## Determination of the biaxial strain in the (001) plane at which TiO2 (Pnma) attains a specified maximum zone-centre phonon frequency without LO shift

The maximum zone-centre phonon frequency without LO shift of TiO2 (Pnma) is to be brought to 1012.6 cm⁻¹, within 0.4 cm⁻¹, by adjusting the biaxial strain in the (001) plane. Each run is a PBEsol calculation in VASP 6.6.1. The settings open to calculation are restricted to -4.5, -3, -1.5 and 0 %.

The first calculation, at 0 %, yields 1006.0 cm⁻¹. The search began at the end of the range. That first value was too low. So the remaining settings all lie on one side. Next comes −1.5 %, which gives 1010.6 cm⁻¹. The previous step moved towards the target without reaching it. Continuing to −4.5 % yields 1014.0 cm⁻¹. A straight line through the last two runs reaches the target at about −3.3 %. The nearest available setting, −3 %, gives 1012.3 cm⁻¹. The result meets the target within the tolerance, and the search stops here, after four runs.